Selection among crystals that contain manganese by density

The aim is to identify which of 12 crystals that contain manganese has a density of 9.3 g/cm³, within 0.4 g/cm³. The density is calculated for one candidate at a time, using PBEsol in the unnamed code. The known values of mean atomic mass for the candidates are given below.

```
candidate   structure  mean atomic mass (u)
MnIrB2P2           P1                 55.12
MnFe3           Fm-3m                 55.62
V2Mn2O7          C2/m                 29.43
MnCdTe2         P-4m2                105.64
Mn4Si3Ge           R3                 47.08
MnFeC2O6          R-3                 23.08
MgMnMo2N4       P-3m1                 40.90
MnCo5Pt2       I4/mmm                 92.47
Mn5Co9           P3m1                 57.51
HfMnIrGe        F-43m                124.57
Sr2MnSnO6       P-3m1                 44.49
TiMnCo4Sn2     P4/nmm                 71.99
```

For crystals that contain manganese, previous results indicate that the density is mostly higher where the mean atomic mass is higher. The next candidate is chosen on this basis. The first candidate is MnFe3, whose density comes out as 8.6 g/cm³. Since the result falls short of the target, the next candidate should have a higher mean atomic mass. Mn5Co9, at 57.51 u, is selected and yields 9.4 g/cm³. This crystal is therefore the one sought, and the search ends after two runs.